### Selecting from crystals that contain magnesium by band gap

Which of 12 crystals that contain magnesium has a band gap of 3.9 eV, within 0.2 eV? We calculate the band gap one candidate at a time with PBEsol in VASP.

For each candidate, the formation energy is already known from earlier calculations:

```
candidate           formation energy (eV/atom)
MgZnSn2O4 (P4/mmm)                       −1.25
Mg2Cd4Te3S3 (P3m1)                       −0.67
Mg4SiGeO8 (F-43m)                        −2.66
Mg3SeS2 (Cm)                             −1.35
MgCdSeS (Pmm2)                           −0.94
MgN2 (I4/mmm)                             0.10
MgInAu2Sn (P-6m2)                        −0.35
CaMg2CdS4 (Cm)                           −1.31
MgBe3Se4 (P-43m)                         −0.83
MgZn3Cd2O6 (R3)                          −1.51
Mg2Cu (Fddd)                             −0.10
KMgHBr2 (Pmmm)                           −1.24
```

Since earlier results for crystals that contain magnesium mostly pair a higher formation energy with a smaller band gap, we choose candidates accordingly.

1. Our first calculation, for MgBe3Se4, yields 2.6 eV.
2. The value is too low, and Mg3SeS2, having a lower formation energy of −1.35 eV/atom, is therefore examined. It gives 2.9 eV.
3. Since the value falls short, we try MgZn3Cd2O6, whose formation energy is lower at −1.51 eV/atom. It gives 0.6 eV.
4. The result for MgZn3Cd2O6 moved away from the target, against the rule of thumb, so the formation energy is not all that counts. We continue the search. Since the value falls short, we try Mg4SiGeO8, whose formation energy is lower at −2.66 eV/atom. It gives 3.9 eV.

The target is met by Mg4SiGeO8, with 3.9 eV, after four runs.